### Finding the biaxial strain in the (100) plane that gives FeCo3 (P4/mmm) a chosen Fermi velocity

At what biaxial strain in the (100) plane is the Fermi velocity of FeCo3 (P4/mmm) equal to 3.12 ×10⁵ m/s, within 0.01 ×10⁵ m/s? PBE calculations in GPAW 26.7.0 give the answer. Calculations can be done at -1, 0, +1 and +2 % and at no other setting.

The first run, at +1 %, gives 3.06 ×10⁵ m/s. The value is below the target. With one run the direction is unknown, so a second run follows at +2 %. It gives 3.03 ×10⁵ m/s. A linear estimate from the last two runs puts the target near -1.0 %. The closest setting, -1 %, gives 3.12 ×10⁵ m/s. This meets the target of 3.12 ×10⁵ m/s within the tolerance, and the search ends after three runs.